Selecting from crystals that contain nickel by volume per atom

Among 9 crystals that contain nickel, the search looks for a volume per atom of 26.6 Å³, within 0.6 Å³. Each candidate is calculated in turn with PBE in VASP 6.6.1.

The candidates and their known mean atomic masses:

<table>
<tr><th>candidate</th><th>structure</th><th>mean atomic mass (u)</th></tr>
<tr><td>TiCrNi2B2</td><td>P-62m</td><td>39.81</td></tr>
<tr><td>Fe3CoNi5Pd3</td><td>Pmm2</td><td>69.93</td></tr>
<tr><td>Fe3CoNiPd</td><td>P4mm</td><td>65.26</td></tr>
<tr><td>Co2Ni2Pb3Sb9</td><td>Cm</td><td>122.04</td></tr>
<tr><td>Al3InNi2Cu2</td><td>I4mm</td><td>55.03</td></tr>
<tr><td>Cs4NiAu6Ge2</td><td>R-3m</td><td>147.49</td></tr>
<tr><td>Tm2Mn4NiB4</td><td>C2/m</td><td>59.96</td></tr>
<tr><td>NiSi</td><td>Pnma</td><td>43.39</td></tr>
<tr><td>MgAl5FeNi3</td><td>P3m1</td><td>39.11</td></tr>
</table>

Guide for crystals that contain nickel, from earlier results: a higher mean atomic mass mostly comes with a larger volume per atom.

For Tm2Mn4NiB4, the first candidate, the result is 12.3 Å³. That is too low, so a crystal with a higher mean atomic mass is next: Cs4NiAu6Ge2, at 147.49 u. It gives 28.9 Å³. Above the target. A lower mean atomic mass is tried with Co2Ni2Pb3Sb9 (122.04 u), which gives 24.8 Å³. No match found. The expected mean atomic mass runs from 122.04 u to 147.49 u, based on the results so far and the search rule. No untried candidate lies in this interval. The nearest result was that of Co2Ni2Pb3Sb9, at 24.8 Å³.